To determine the biaxial strain in the (001) plane that gives ZnNi3C (Pm-3m) a mean nearest-neighbour distance of 2.0442 Å (within 0.0006 Å), I performed calculations with MACE-MPA-0 in MACE. Calculations are available only at the following settings: 0, +1, +2 and +3 %.

At +2 %, the starting point, the result is 2.0402 Å. The value so far is too low. Since stretching a crystal usually moves its atoms apart, I move to +3 %, which gives 2.0443 Å. The result falls within the tolerance, and two runs were enough to reach it. Interpolation between the calculated points places exactly 2.0442 Å at approximately +2.98 %.